The question is which of 8 crystals with the Heusler structure has a maximum zone-centre phonon frequency without LO shift of 502.80 cm⁻¹, within 10.00 cm⁻¹. I calculate the maximum zone-centre phonon frequency without LO shift for one candidate at a time with r2SCAN in the unnamed code. Known beforehand is the mean atomic mass of each candidate, as listed here:

```
candidate  mean atomic mass (u)
Li2TiAl                   22.18
LiAl2Co                   29.96
ZnNi2Ge                   63.85
TaCu2W                   122.97
Ta2CdMo                  142.56
ZnIn2Ag                  100.72
Ta2HgMo                  164.61
Ta2ZnMo                  130.81
```

Earlier results for crystals with the Heusler structure show that those with a higher mean atomic mass mostly have a lower maximum zone-centre phonon frequency without LO shift. I use this to guide the choice of the next candidate.

My first calculation is for Ta2CdMo. It gives 199.89 cm⁻¹.

Too low. The next candidate has a lower mean atomic mass: LiAl2Co (29.96 u). The result is 504.38 cm⁻¹.

This is the crystal sought. The search is complete.